Among 14 crystals of four elements, a crystal with an effective electron mass of 1.373 mₑ, within 0.030 mₑ, was sought. The effective electron mass was calculated for one candidate at a time with MS2 in VASP.

The candidates and their band gaps, as obtained in earlier calculations, are as follows.

| candidate | structure | band gap (eV) |
|---|---|---|
| BaSn2PbO6 | P4/mmm | 1.7 |
| Sc3AlInN5 | R3m | 1.2 |
| Hf2SiPbO8 | P2 | 2.4 |
| SrCaSn2O6 | P4/mmm | 2.0 |
| Al3SbAsP | Cm | 1.2 |
| Sr2HfTiO6 | C2/m | 3.0 |
| Sr2ZrHfO6 | C2/m | 4.0 |
| Sc2AlInO6 | R3 | 4.2 |
| SiGe2SnO8 | C2/m | 2.2 |
| Al3Ga2Sb4As | Imm2 | 0.9 |
| CaGeSn2O6 | P4/mmm | 2.5 |
| MgCdTeSe | Pmm2 | 1.6 |
| ZrSi2GeO8 | C2/m | 3.4 |
| ScAlSi2O7 | C2 | 5.1 |

Earlier results for crystals of four elements show that those with a larger band gap mostly have a larger effective electron mass. This trend guided the choice of candidates. For SrCaSn2O6, the first candidate, the calculated effective electron mass is 0.218 mₑ. The result is too low. The next candidate, ScAlSi2O7, has a larger band gap (5.1 eV) and gives 1.390 mₑ. The result matches the target of 1.373 mₑ within the tolerance, so this is the crystal sought.